Our goal is a maximum zone-centre phonon frequency without LO shift of 667 cm⁻¹, within 7 cm⁻¹, among 8 crystals of space group C2/m that contain oxygen. We run CHGNet 0.3.0 in the chgnet package on one candidate at a time.

We start from the bulk modulus of each candidate, which earlier calculations provide. The table shows the values.

```
candidate,bulk modulus (GPa)
ZrTi2NbO8,169
Ti2NbVO8,185
Ti2TaNbO8,176
Li2TiCoO4,86
HfV3O8,215
HfTi2NbO8,176
Na2CoSnO4,74
Mn4ZnO8,69
```

Earlier results for crystals of space group C2/m that contain oxygen show that those with a higher bulk modulus mostly have a higher maximum zone-centre phonon frequency without LO shift. We use this to guide the choice.

The search begins with Na2CoSnO4. Its maximum zone-centre phonon frequency without LO shift is 503 cm⁻¹.

We are below the target. The next crystal, Ti2TaNbO8, has a higher bulk modulus (176 GPa) and gives 561 cm⁻¹.

To bring the result up, we choose HfV3O8, whose bulk modulus of 215 GPa is higher. Its result is 668 cm⁻¹.

Its value is close enough to 667 cm⁻¹, which makes it the crystal we wanted. The search took three runs.